**Searching crystals of space group F-43m for a target minimum direct gap**

This search covers 10 crystals of space group F-43m. The goal is a minimum direct gap of 1.82 eV within 0.10 eV, and candidates are calculated one after another using PBEsol in VASP.

Earlier calculations give the following values of mean nearest-neighbour distance for the candidates:

| candidate | mean nearest-neighbour distance (Å) |
|---|---|
| NaClO4 | 1.72 |
| KBaNbSnO6 | 2.17 |
| BaSrFeH6 | 1.85 |
| SiCO4 | 1.41 |
| LaTiAlSnO6 | 2.06 |
| BaSrZrHfO6 | 2.24 |
| MgAl4PbO8 | 1.97 |
| CsRbZrI6 | 3.12 |
| CsRbPtCl6 | 2.60 |
| HfTiO4 | 1.83 |

For crystals of space group F-43m, previous results indicate that the minimum direct gap mostly falls as the mean nearest-neighbour distance rises: a larger mean nearest-neighbour distance tends to mean a smaller minimum direct gap. The choice of candidate follows this trend. The calculation for MgAl4PbO8, our first candidate, returns 2.87 eV. Too high. We move to a crystal with a larger mean nearest-neighbour distance, namely BaSrZrHfO6 (2.24 Å), which gives 3.37 eV. BaSrZrHfO6 went the wrong way, contrary to the rule of thumb. Clearly the mean nearest-neighbour distance does not decide everything here, and we carry on. Since the value is too high, the next choice is CsRbPtCl6, whose mean nearest-neighbour distance of 2.60 Å is larger. It yields 1.88 eV. This crystal meets the target of 1.82 eV within the tolerance, so it is the one we were looking for, found after three runs.